The question is what biaxial strain in its plane brings the effective electron mass of InBiSb4Te9 (single layer) to 0.560 mₑ, give or take 0.002 mₑ. It is settled by PBE calculations in GPAW. The structures had been relaxed beforehand with PBEsol. Calculations are limited to -1.6, -0.8, 0, +0.8 and +1.6 %.

The search begins at 0 %, which gives 0.552 mₑ. This falls short, but a single run gives no direction. A second run, at +0.8 %, gives 0.559 mₑ. This is close enough, and the search ends.